Finding a crystal with a chosen volume per atom among crystals that contain germanium

In this exercise we search among 10 crystals that contain germanium for one whose volume per atom is 23.4 Å³ within 0.5 Å³. Each candidate is calculated in turn with LDA in CP2K.

For each candidate we already know the mean atomic mass, as shown in the following table.

| candidate | structure | mean atomic mass (u) |
|---|---|---|
| SiGe5N8 | Pm | 36 |
| GeSb2S4 | I-4m2 | 63 |
| SiGe7 | Cm | 67 |
| CdGeH2O4 | Pm | 31 |
| Si3GeSn | R3m | 55 |
| Si7Ge4Pb | Cm | 58 |
| GePb6C | Pm | 166 |
| Zr2SiGe | Pmn2_1 | 71 |
| Si4GeC3 | Pmm2 | 28 |
| Ni3Ge | Cu3Au type | 62 |

Among crystals that contain germanium, earlier results show that a higher mean atomic mass mostly goes with a larger volume per atom. This trend helps us decide which candidate to try next. First we calculate SiGe5N8 and obtain a volume per atom of 11.6 Å³. Since the result is too low, we choose Zr2SiGe, whose mean atomic mass of 71 u is higher. The calculation gives 17.4 Å³. That falls short, so we pick a candidate with a higher mean atomic mass, namely GePb6C (166 u), which yields 26.2 Å³. We now check whether any candidate remains worth computing. The results collected so far, interpreted through the rule that guided the search, indicate that the wanted crystal has a mean atomic mass between 71 u and 166 u. Among the untried candidates there is none with a mean atomic mass in that range, so the search for 23.4 Å³ ends here after three runs. The closest value we reached was 26.2 Å³, belonging to GePb6C.